Which of these 10 crystals that contain scandium has a volume per atom of 18.101 Å³? We accept anything within 0.300 Å³ and check candidates one by one with PBE calculations in the unnamed code.

The mean atomic mass is known for each crystal on the list:

\begin{tabular}{lrr}
\hline
candidate & structure & mean atomic mass (u) \\
\hline
Sc3GaCu2O8 & R-3m & 32.83 \\
Sc2AlInN4 & Cm & 35.97 \\
ScInO3 & P6\_3/mmc & 41.55 \\
Sc4AlInN6 & C2 & 33.81 \\
Sc2Nb2AgAu & P1 & 96.76 \\
Sc2Cu3Ru3C2 & P-4m2 & 60.78 \\
ScZr3Al12 & P4mm & 40.15 \\
YSc4AlN6 & Cm & 31.65 \\
ScZn2SbO6 & Fm-3m & 39.35 \\
ScB3O6 & C2 & 17.34 \\
\hline
\end{tabular}

Earlier results for crystals that contain scandium show that those with a higher mean atomic mass mostly have a larger volume per atom, and we use this to guide the choice.

1. First up is ScZn2SbO6, with a volume per atom of 12.651 Å³.
2. With the value below the target, Sc2Cu3Ru3C2 is tried next for its higher mean atomic mass of 60.78 u. The result is 13.139 Å³.
3. As the result falls short of the target, Sc2Nb2AgAu, with a higher mean atomic mass of 96.76 u, is calculated next and gives 19.538 Å³.

Here is where the search stops. The rule that guided us, together with everything computed so far, puts the mean atomic mass we need somewhere between 60.78 u and 96.76 u, and none of the remaining candidates lies in that range. The nearest result came from Sc2Nb2AgAu, with 19.538 Å³, compared with the target of 18.101 Å³.